MgZnO2 (Pm): setting the mean nearest-neighbour distance by adjusting the biaxial strain in the (001) plane

You wanted to know what biaxial strain in the (001) plane brings the mean nearest-neighbour distance of MgZnO2 (Pm) to 2.1437 Å, give or take 0.0010 Å. I ran PET-OMat-S calculations in UPET 0.3.1 to find out. We can run at -1, -0.5, 0, +0.5 and +1 %, but not at anything in between or beyond those.

The first run, at 0 %, gave 2.1325 Å. So far the value had come out too low. As stretching a crystal usually moves its atoms apart, the sensible next step was +0.5 %, and that run gave 2.1379 Å. Fitting a straight line to the last two runs points to about +1.04 %. The run at +1 %, as close to that as the settings allow, gave 2.1434 Å. That falls within the tolerance, so no further runs were needed.